We want to know the share of Ru replaced by Ag at which Ru (hcp) has a lattice parameter c of 4.2656 Å, to within 0.0020 Å. The runs below were done with r2SCAN in the unnamed code. Results can be looked up for the settings 0, 2.78, 4.17 and 6.25 %, but not for any intermediate setting.

We start at 2.78 %, which gives 4.2804 Å. Too high. Since one point says nothing about the direction, we make a second run at 4.17 %, which gives 4.2817 Å. The change went the wrong way, so we reverse and run at 0 %, which yields 4.2650 Å. The target is reached at 0 %, where the value is 4.2650 Å. That took three runs altogether. Between the runs, the value should pass exactly 4.2656 Å at about 0.11 %, judging by interpolation.